This section determines, by PBEsol calculations in CP2K, the biaxial strain in the (0001) plane that brings the density of Si5Ge5Pb2 (P3m1) to 5.057 g/cm³ with a tolerance of 0.010 g/cm³. It should be borne in mind that the workflow permits runs at -1.6, -0.8, 0, +0.8 and +1.6 % alone.

The search begins at 0 %, where the value is 5.116 g/cm³. It is known that stretching a crystal usually lowers its density. With the present value too high, the search therefore moves to +1.6 %, which returns 4.994 g/cm³. A straight line through the last two runs reaches the target at about +0.77 %. The nearest available setting is +0.8 %, which gives 5.054 g/cm³. The target is reached to within tolerance, and the search ends.